We want the uniaxial stress of FeNi (C2/m) to be 6.12 GPa, within 0.70 GPa, and vary the strain along [010] under uniaxial stress to get there. The calculations use MEAM in LAMMPS. Only the following settings can be run: -3, -1.5, +1.5 and +3 %.

A first calculation at +1.5 % gives 3.20 GPa.

The value so far is too low. Since more stretching needs more tensile stress, the next setting should lie on the side that corrects this, so the next run uses +3 %. It gives 5.89 GPa. Since this lies within the tolerance, the setting is accepted and the search ends.